**A search among crystals of three elements for a prescribed mean nearest-neighbour distance**

Calculations with PBEsol in the unnamed plane-wave code are used to identify which of 12 crystals of three elements has a mean nearest-neighbour distance of 1.789 Å, within 0.040 Å. The candidates are treated one at a time.

The following table gives the mean atomic mass of every candidate, which is known in advance.

```
candidate  structure  mean atomic mass (u)
Si3SnO8         P3m1                  27.6
Al4GaAs5         R3m                  55.2
Al3SbAs2        P3m1                  58.8
GeSO3         P2_1/m                  30.5
GaMo4Se8       F-43m                  83.5
Ga2PN         Pmn2_1                  46.1
AlGaRu2       P4/mmm                  74.7
SiGe3Sn2        Imm2                  80.6
Cd2SnO4         Imma                  58.2
BeCd4Se5         I-4                  85.4
Ta3MoN4        P-6m2                  86.9
Ni3CuSn2      P6/mmm                  79.5
```

Earlier results for crystals of three elements show that those with a higher mean atomic mass mostly have a larger mean nearest-neighbour distance. This guides the choice of candidates.

Starting with Al3SbAs2, the calculation gives a mean nearest-neighbour distance of 2.490 Å. Since the value is too high, a candidate with a lower mean atomic mass follows, namely GeSO3 with 30.5 u. The calculation gives 1.649 Å. This is too low, so a crystal with a higher mean atomic mass is taken next: Ga2PN, whose mean atomic mass is 46.1 u. It gives 2.055 Å. The search ends here without a match. Taken together with the guiding rule, the results so far place the mean atomic mass of the wanted crystal between 30.5 u and 46.1 u, yet none of the untried candidates falls in this interval. The closest result, obtained after three runs, was that of GeSO3, at 1.649 Å.